**Biaxial strain in the (0001) plane needed to reach a target band gap for AlGa5N6 (P31m)**

For AlGa5N6 (P31m), runs with WC in GPAW search for the biaxial strain in the (0001) plane that brings the band gap to 1.669 eV, within 0.030 eV. Prior to these calculations, PBEsol was used to relax the structures. At settings other than 0, +1.5, +3 and +4.5 %, no runs can be done.

The search begins at 0 %, with a result of 2.288 eV. Starting from an extreme setting gave a value that was too high. That leaves settings on one side only, and +3 % comes next, with a result of 1.868 eV. Drawing a straight line through the last two points puts the target near +4.4 %, so +4.5 % comes next and gives 1.648 eV. This falls within the tolerance, so the search for 1.669 eV ends with three runs.